### Finding the pressure that gives Si (Cmcm) a prescribed density

Calculations with PBE in the unnamed code are used to determine the pressure at which the density of Si (Cmcm) equals 2.140 g/cm³, within 0.010 g/cm³. The settings at which a calculation may be performed are restricted to 0, 2, 4, 6 and 8 GPa.

A first run is made at 4 GPa, and a value of 2.221 g/cm³ is obtained.
The next setting is fixed by the observation that pressure raises the density. As the present value is too high, the run is made at 0 GPa. It gives 2.119 g/cm³.
The target is seen to lie between the results at 0 GPa and 4 GPa, so 2 GPa, which lies between them, is tried next. It gives 2.172 g/cm³.
Between 0 GPa and 2 GPa, which are neighbours among the available settings, the result passes through 2.140 g/cm³. Neither value is within the tolerance, however. The setting 0 GPa comes closest, giving 2.119 g/cm³. If a straight line is drawn between the two results, the target is met at about 0.8 GPa.